## Screening crystals of space group Pmm2 by longitudinal speed of sound

Among 13 crystals of space group Pmm2, one with a longitudinal speed of sound of 9.3 km/s, within 0.1 km/s, is wanted. The calculations are done with PET-OMat-S in UPET, candidate by candidate. For each candidate we already have the mean nearest-neighbour distance from previous calculations:

```
candidate     mean nearest-neighbour distance (Å)
Ni3Ag3Sn2                                   2.739
Al5GaAsP5                                   2.390
Zn3Ga2Ag3                                   2.781
B3AsP2                                      1.987
MnFeNiPd                                    2.571
MnNiPd2                                     2.619
MnCoNiPt                                    2.574
CuAuPdSn                                    2.772
In2Ni3Pd3Sb2                                2.614
Zn3Ag3Ge2                                   2.796
AlNi2Sb                                     2.467
FeCoPt2                                     2.611
Nb4AsP3                                     2.558
```

Among crystals of space group Pmm2, earlier results suggest that the longitudinal speed of sound is mostly lower when the mean nearest-neighbour distance is larger. The search makes use of this trend.

A first calculation for FeCoPt2 gives 3.8 km/s. Too low. The next choice is B3AsP2, with a smaller mean nearest-neighbour distance of 1.987 Å, and it yields 9.3 km/s. This result meets the tolerance, so this crystal is the one we wanted.